Calculations with LDA, run in the unnamed code, are used to find the biaxial strain in the (0001) plane at which TaNbC2 (P-6m2) has a density of 11.392 g/cm³ to within 0.020 g/cm³. No settings other than -2.4, -1.6, -0.8 and 0 % are available for calculation.

The search starts at 0 %, which gives 11.107 g/cm³. The value so far is too low. Since stretching a crystal usually lowers its density, the next setting is -1.6 %, which gives 11.393 g/cm³. That is close enough to 11.392 g/cm³, and the search finishes here.